**Minimum direct gap as a criterion for choosing among crystals that contain calcium**

The aim is to identify, among 10 crystals that contain calcium, a crystal with a minimum direct gap within 0.3 eV of 2.3 eV. The minimum direct gap is obtained with PBEsol+D3 in SIESTA for a single candidate at a time. Listed below is the volume per atom of each candidate, as found in earlier calculations.

| candidate | structure | volume per atom (Å³) |
|---|---|---|
| Ca2MgCdI2N2 | Cmm2 | 25.10 |
| CaF2 | Pnma | 11.90 |
| SrCaO4 | I422 | 12.32 |
| Ca2AsCl | R-3m | 24.99 |
| K2CaC2O6 | R-3m | 13.32 |
| SrCaS2 | P4/mmm | 24.24 |
| CaMg2Bi2 | P-3m1 | 29.09 |
| Ca2AsBr | R-3m | 26.47 |
| Ca2ZnCl2O2 | I4/mmm | 15.60 |
| CaF2 | fluorite | 13.24 |

Among crystals that contain calcium, a larger volume per atom has generally gone together with a smaller minimum direct gap in earlier results, and the search makes use of this. The first calculation concerns CaMg2Bi2, and the result is 0.5 eV. As the result falls short of the target, the next candidate should have a smaller volume per atom. SrCaS2, with 24.24 Å³, gives 2.2 eV. This value agrees with the target of 2.3 eV within the tolerance, so this crystal is the one sought.